The search concerns 12 crystals of space group P4/mmm, of which one with a formation energy of -1.3447 eV/atom (within 0.1000 eV/atom) is wanted. Each formation energy is calculated separately with PBEsol in VASP 6.6.1. Values of the mean nearest-neighbour distance, obtained in earlier calculations, are given for each candidate in the following table.

| candidate | mean nearest-neighbour distance (Å) |
|---|---|
| ScTa2AgO7 | 2.0673 |
| CaCd2PbO4 | 2.2891 |
| Rb2NaAuO | 2.7256 |
| Mn2Ni5Pt | 2.4919 |
| SrCa2AsN | 2.5940 |
| Ta4CoRu | 2.5756 |
| NaZr2BiO6 | 2.2079 |
| La2MgSiO6 | 1.9801 |
| BaSr2Ru3O9 | 2.1192 |
| Co2RhRu | 2.5425 |
| Zn2FeW | 2.6101 |
| PdRuMo2 | 2.5891 |

Earlier results for crystals of space group P4/mmm show that a larger mean nearest-neighbour distance mostly goes with a higher formation energy. This is used to guide the choice.

The search starts with PdRuMo2, giving 0.2355 eV/atom. The value lies above the target. The next candidate, CaCd2PbO4, has a smaller mean nearest-neighbour distance (2.2891 Å) and yields -1.2961 eV/atom. CaCd2PbO4 meets the target with -1.2961 eV/atom, after two runs.